The question addressed is which of 13 crystals that contain sulfur has a band gap of 0.815 eV, within 0.020 eV. The band gap is calculated one candidate at a time with G0W0@PBEsol in VASP 6.6.1. The structures used here had been relaxed beforehand with rev-vdW-DF2.

Each candidate is listed below with its mean atomic mass, which was known beforehand.

```
candidate   structure  mean atomic mass (u)
Ge4Te2SeS          Pm                 82.09
CrMoSe2S2        P3m1                 61.67
Ge4TeSeS2          Pm                 70.15
Ge2Sn2Se3S         Pm                 81.46
WMo3Te2S6          Pm                 76.60
ZnPbSeS          P3m1                 95.90
W2Mo2Te7S          Pm                123.74
Sn4Se3S            Pm                 92.98
Ge2SeS         Pmc2_1                 64.07
MgSnS2           P4mm                 51.78
WMo3Te4S4          Pm                 92.53
SnS              Pnma                 75.38
Sc2Ge2S5        P-3m1                 43.94
```

In choosing candidates, use is made of earlier results for crystals that contain sulfur, in which a smaller band gap was mostly found where the mean atomic mass was higher.

A first calculation was made for Ge4TeSeS2, giving 0.923 eV.

Since the result was too high, Ge2Sn2Se3S was chosen next for its higher mean atomic mass of 81.46 u. A value of 0.814 eV was obtained.

With this result, the crystal sought is identified, and the search is stopped.